**Screening crystals of four elements for a target minimum direct gap**

Among 10 crystals of four elements, we look for a minimum direct gap of 5.213 eV, allowing 0.200 eV. Candidates are calculated one after another with r2SCAN0 in VASP 6.6.1. Before the calculations, the structures were relaxed using HSE06.

The mean atomic mass is already known for each candidate and is listed below.

| candidate | structure | mean atomic mass (u) |
|---|---|---|
| Al4HgAs4Se | R3m | 68.7 |
| AlGaAu2Se4 | I-4 | 100.8 |
| LuAl2BiO6 | P4/mmm | 53.4 |
| AlGaCu2Se4 | I-4 | 67.5 |
| LaLuAl2O6 | P4/mmm | 46.4 |
| ZnAg2SnS4 | I-42m | 66.0 |
| BaSrSnO4 | Cmc2_1 | 58.2 |
| Li2AlGaSe4 | I-4 | 53.3 |
| InB4Sb4P | I-4 | 67.6 |
| Zn3Hg2Se4S | R3m | 94.5 |

Since earlier results for crystals of four elements mostly pair a higher mean atomic mass with a smaller minimum direct gap, we choose candidates accordingly.

Our first calculation, for Al4HgAs4Se, yields 2.813 eV.

The value is too low, and LaLuAl2O6, having a lower mean atomic mass of 46.4 u, is therefore examined. It gives 6.051 eV.

Drawing a straight line through the latest two results gives a mean atomic mass of about 52.2 u. We calculate Li2AlGaSe4 (53.3 u) and obtain 4.574 eV.

After three runs, the search ends without a match. The results so far, together with the rule guiding the search, place the wanted mean atomic mass between 46.4 u and 53.3 u, but none of the untried candidates falls in that range. The closest result was that of Li2AlGaSe4, at 4.574 eV.